Search over the biaxial strain in the (001) plane for a target band gap of ScPO4 (I4_1/amd)

Using PBE in CP2K, we searched for the biaxial strain in the (001) plane at which the band gap of ScPO4 (I4_1/amd) came to 4.365 eV, within 0.008 eV. The only settings at which runs could be carried out were -1, 0, +1 and +2 %.

A first run was made at 0 %. It gave 4.421 eV. The value was above the target. Since one run could not show the direction, a second run was made at -1 %, which gave 4.472 eV. A linear estimate based on the last two runs gave about +1.1 %. The run at the nearest available setting, +1 %, gave 4.365 eV. The result was within the tolerance, and the search ended here after three runs.